Setting the strain normal to the plane of AlP (zinc blende) by adjusting the biaxial strain in the (110) plane

I search for the biaxial strain in the (110) plane at which the strain normal to the plane of AlP (zinc blende) comes to -0.33 %, accepting a deviation of 0.06 %. Each run is an OFR2 calculation in VASP. For the calculations, I am limited to -1, -0.5, +0.5 and +1 %.

Starting at -0.5 %, I get 0.32 %. So far the value is too high. From physics, a crystal that is stretched in a plane usually gets thinner across it. I therefore continue with +1 %, and the result is -0.59 %. A straight line through the last two runs reaches the target at about +0.57 %. The nearest available setting is +0.5 %, which gives -0.31 %. I am now within the tolerance of the target and stop after three runs.